### Mg4SiSnO8 (F-43m): reaching a target birefringence by varying the biaxial strain in the (001) plane

Question: at which biaxial strain in the (001) plane does the birefringence of Mg4SiSnO8 (F-43m) reach 0.009, within 0.003? Calculations with PBE in VASP 6.6.1 answer it. Runs are available only at -1.5, 0, +1.5 and +3 %.

The search starts at 0 %. The result is 0.000. This is below the target. To find the direction, a second run is made at +1.5 %. It gives -0.013. The last two runs, joined by a straight line, point to about -1.0 %. The closest available setting is -1.5 %, which gives 0.014. Settings -1.5 % and 0 % bracket the target of 0.009. Both miss the tolerance. -1.5 % comes closest, with 0.014. The target would be reached at about -1.0 % on a straight line between them.